At what thickness of a film with (10-11) faces does the minimum direct gap of NaSbO3 (R-3) reach 4.28 eV, within 0.02 eV? Calculations with PBE0@PBE in GPAW were used to find out. Structures were relaxed with PBE first, and the properties were then calculated on those fixed structures with a different method. Bear in mind that we can only look at 4.5, 9, 13.5 and 18 Å, since those are the settings for which runs can be done here.

Starting from 13.5 Å, the first result is 4.24 eV. Too low so far, and one point is not enough to choose a direction. The second run, at 18 Å, gives 4.21 eV. That moved away from the target. Going the other way, to 4.5 Å, gives 4.80 eV. Because the target lies between what 4.5 Å and 13.5 Å gave, we chose 9 Å, which sits between the two, and got 4.28 eV. That is close enough to the target of 4.28 eV, and the search ends.

The following table gathers the runs described above, listed in the sequence in which they were made.

| thickness (Å) | minimum direct gap (eV) |
|---|---|
| 13.5 | 4.24 |
| 18 | 4.21 |
| 4.5 | 4.80 |
| 9 | 4.28 |